The target is a mean nearest-neighbour distance of 2.583 Å for NbWSi4 (C2/m), with a tolerance of 0.004 Å. Runs with PBEsol in VASP are made at different values of the thickness of a film with (100) faces until it is met. No settings other than 4, 8, 12 and 16 Å can be run.

The search begins at 4 Å, which yields 2.512 Å.

The opening run, at an outermost setting, returned a value below the target. All remaining candidates lie on one side of it. The search continues with 12 Å, which gives 2.566 Å.

The last change brought the value closer without reaching the target. A further step to 16 Å gives 2.583 Å.

This result is within the tolerance. No further run is needed.